### A target band gap among crystals of space group Pm-3m

The aim is to find, among 9 crystals of space group Pm-3m, one with a band gap of 1.188 eV, within 0.200 eV. Candidates are calculated one by one with G0W0@PBE in VASP. Before these calculations, each structure was relaxed with PBEsol. Candidates with their known mean atomic mass:

| candidate | mean atomic mass (u) |
|---|---|
| CsK3Cl4 | 49.00 |
| SrCd3F8 | 48.07 |
| YAl3N4 | 28.23 |
| Sr3SbN | 79.73 |
| Sr4Te3S | 95.67 |
| K3IO | 52.04 |
| Sr3BiN | 97.17 |
| K3AuO | 66.05 |
| Mg3NF3 | 20.56 |

The choice is guided by earlier results for crystals of space group Pm-3m: where the mean atomic mass is higher, the band gap is mostly smaller. First: K3AuO. Result: 0.832 eV. Too low. Next comes CsK3Cl4, with a lower mean atomic mass of 49.00 u. Result: 7.376 eV. The last result is too high. A higher mean atomic mass points to K3IO (52.04 u), which gives 2.276 eV. The search for 1.188 eV ends without a match. Results so far and the search rule point to a mean atomic mass between 52.04 u and 66.05 u. None of the remaining candidates lies there. Of all three runs, the one for K3AuO came closest, at 0.832 eV.